The target is a mean nearest-neighbour distance of 2.427 Å for NiPdGe2 (P2_1/m), with a tolerance of 0.001 Å. Runs with PBE in VASP 6.6.1 are made at different values of the biaxial strain in the (010) plane until it is met. Calculations are available only at 0, +1.5, +3 and +4.5 %.

The initial run is made at 0 % and gives 2.421 Å. So far the value is too low. The relevant fact is that stretching a crystal usually moves its atoms apart. Accordingly, +3 % is tried next. Its result is 2.436 Å. A straight line through the last two runs reaches the target at about +1.2 %. The nearest available setting is +1.5 %, which gives 2.427 Å. The target of 2.427 Å is thus met within the tolerance. The search ends after three runs.